## A worked search: Young's modulus across crystals of space group Cm that contain phosphorus

We have 11 crystals of space group Cm that contain phosphorus and want one whose Young's modulus is 81.15 GPa, give or take 3.00 GPa. The Young's modulus is calculated with UPET 0.3.1 at the PET-MAD-S 1.6 level, one crystal at a time. From earlier calculations we already know the volume per atom of each candidate:

| candidate | volume per atom (Å³) |
|---|---|
| Ga3AsPN | 17.6 |
| Al2InAsP2 | 22.9 |
| AlGa4InAs2P4 | 21.9 |
| Al5In2Sb3AsP3 | 25.7 |
| Al3Ga3SbAs3P2 | 23.0 |
| GaIn5As3P3 | 26.1 |
| AlGaSbP | 24.5 |
| TaNbP2 | 15.9 |
| In6SbAs3P2 | 28.5 |
| Al3In3As5P | 25.1 |
| Ga3In2P5 | 22.3 |

We can use earlier results for crystals of space group Cm that contain phosphorus here: those with a larger volume per atom mostly have a lower Young's modulus, so this guides the choice.

The search starts with TaNbP2, for which we obtain 236.59 GPa.

We are above the target, so we go to In6SbAs3P2, whose volume per atom is larger at 28.5 Å³. This gives 67.10 GPa.

A straight line through the last two results puts the target at a volume per atom of about 27.5 Å³. Of the crystals left, GaIn5As3P3 comes nearest, with 26.1 Å³, and it gives 76.47 GPa.

The last two results define a straight line that reaches the target at a volume per atom of about 24.9 Å³. Al3In3As5P, with 25.1 Å³, is the closest of the remaining crystals, and it gives 84.26 GPa.

Fitting a straight line to the last two results, we expect the target near a volume per atom of 25.5 Å³. We try Al5In2Sb3AsP3, the nearest remaining candidate at 25.7 Å³, and get 82.97 GPa.

That is close enough to the target of 81.15 GPa, so the search ends with this crystal.